## Setting the density of FeRu (P4/nmm) through the biaxial strain in the (001) plane

Calculations with MACE-MPA-0 in MACE are used to find at which biaxial strain in the (001) plane the density of FeRu (P4/nmm) comes to 10.20 g/cm³, within 0.02 g/cm³. The available settings are -1.5, 0, +1.5 and +3 %. No other settings can be run.

A first calculation at −1.5 % yields 10.32 g/cm³.
So far the value is too high. We know that stretching a crystal usually lowers its density. The search therefore moves to 0 % and obtains 10.21 g/cm³.
That is close enough to 10.20 g/cm³. No further runs are needed.